To find a crystal with a density of states near the Fermi level of 0.36 states/eV per atom, within 0.04 states/eV per atom, among 11 films with (100) faces, we calculate the density of states near the Fermi level of the candidates one by one, with PBEsol in the unnamed code. Before choosing, we list the mean nearest-neighbour distance of each candidate, which earlier calculations have already provided.

| candidate | crystal structure | film | mean nearest-neighbour distance (Å) |
|---|---|---|---|
| RuB2(100) | Pmmn | 14.3 Å | 1.90 |
| YPd2Ge2(100) | I4/mmm | 8.4 Å | 2.56 |
| LaMg4ScZn4(100) | – | 9 Å, Sc at the surface | 2.68 |
| Ni2PtRu3(100) | Pmma | 5.6 Å | 2.51 |
| Ca2CuCl2O2(100) | I4/mmm | 5.7 Å | 2.28 |
| Ta6Nb(100) | C2/m | 5.1 Å | 2.70 |
| Fe3Ni2Pt(100) | Pmma | 7.3 Å | 2.45 |
| Hf2TiN3(100) | P2_1/m | 16.2 Å | 2.12 |
| Al4CoNiRu2(100) | I4/mmm | 4.2 Å | 2.45 |
| Co2Ru5B14(100) | – | 10 Å, Co at the surface | 1.87 |
| ThOsSi3(100) | I4mm | 10.5 Å | 2.50 |

Among films with (100) faces, a larger mean nearest-neighbour distance has mostly gone with a higher density of states near the Fermi level in earlier results. We use this to decide which candidate to try. First we calculate Ni2PtRu3(100) and obtain 1.60 states/eV per atom. Since the value is too high, we pick a candidate with a smaller mean nearest-neighbour distance. That is Co2Ru5B14(100), at 1.87 Å, which yields 0.31 states/eV per atom. If we draw a straight line through the last two results, the target falls at a mean nearest-neighbour distance of roughly 1.89 Å. The closest candidate left is RuB2(100), at 1.90 Å, which yields 0.26 states/eV per atom. The result for RuB2(100) went against the rule of thumb, away from the target. This shows the mean nearest-neighbour distance is not the whole story, and the search continues. We are below the target, so we move to a larger mean nearest-neighbour distance and take Ca2CuCl2O2(100) (2.28 Å). The result is 0.34 states/eV per atom. The search is complete after four runs, since this crystal meets the requirement.